The goal is to find, among 9 selenium-doped crystals, a crystal with a substitution energy of -0.552 eV. A deviation of 0.100 eV is accepted. The substitution energy of each candidate is computed separately with PBEsol in VASP.

The candidates and their changes in volume per atom, known from earlier calculations, are shown in the table below.

```
candidate  crystal structure                      defect  change in volume (%)
Al2SbAs                  R3m  Se-doped, cell of 28 atoms                -1.814
AlCuO2              P6_3/mmc  Se-doped, cell of 32 atoms                 4.206
Cs2BrCl               P4/mmm  Se-doped, cell of 32 atoms                 0.933
Ca3SbN                 Pm-3m  Se-doped, cell of 35 atoms                -0.822
Al3Sb2P                I-4m2  Se-doped, cell of 30 atoms                 1.109
Al2AsP                   R3m  Se-doped, cell of 28 atoms                 0.461
In2SbAs                  R3m  Se-doped, cell of 28 atoms                -0.321
LiCrPBr                 P3m1  Se-doped, cell of 36 atoms                -0.886
B3AsN2                  P3m1  Se-doped, cell of 24 atoms                 0.228
```

Within selenium-doped crystals, the changes in volume per atom and substitution energies from earlier results mostly rise together. A larger change in volume per atom thus points to a higher substitution energy. This guides which candidate is tried next.

1. We start with Se-doped LiCrPBr. The calculation gives 0.455 eV.
2. The value is above the target. The next candidate needs a smaller change in volume per atom. Se-doped Al2SbAs has -1.814 % and gives -0.471 eV.

This crystal meets the requirement. The search ends after two runs.